Using PBEsol in ABINIT, we look for the biaxial strain in the (111) plane at which SrGeO3 (cubic perovskite) has a mean nearest-neighbour distance of 2.043 Å, give or take 0.002 Å. We can only run the calculation at -3.6, -2.4, -1.2 and 0 %.

The starting point is 0 %, with a result of 2.058 Å. The value so far is too high. Since stretching a crystal usually moves its atoms apart, the next setting to try is -1.2 %, which gave 2.042 Å. That is within the tolerance, so the search stops here.